# Band gap screening across crystals that contain nitrogen

Target: a band gap of 1.429 eV, within 0.200 eV, among 11 crystals that contain nitrogen. Each candidate is calculated separately with G0W0@PBE in VASP. The calculations used structures previously relaxed with r2SCAN.

Each candidate is listed with its mean atomic mass, which is already known.

```
candidate	structure	mean atomic mass (u)
GaBN2	P3m1	27
Sc3InN4	Pm-3m	38
AgNO3	R3m	34
YAl5N6	P-3m1	26
AlBN2	P3m1	16
NaNbN2	R-3m	36
ZrMoN2	P-6m2	54
Y2ScInN4	P4mm	49
NaCNO	R3m	16
Y2ScInN4	P2/m	49
ZrHfN2	P-6m2	74
```

Trend for crystals that contain nitrogen from earlier results: higher mean atomic mass, mostly smaller band gap. The search follows this trend.

First, Y2ScInN4 (P4mm) is calculated, giving 0.956 eV. The result is too low. Sc3InN4, with a lower mean atomic mass of 38 u, follows and gives 1.008 eV. Since the result falls short of the target, the search turns to NaNbN2, whose mean atomic mass is lower, at 36 u. Its result is 1.615 eV. With a deviation from 1.429 eV inside the tolerance, this crystal is the one sought.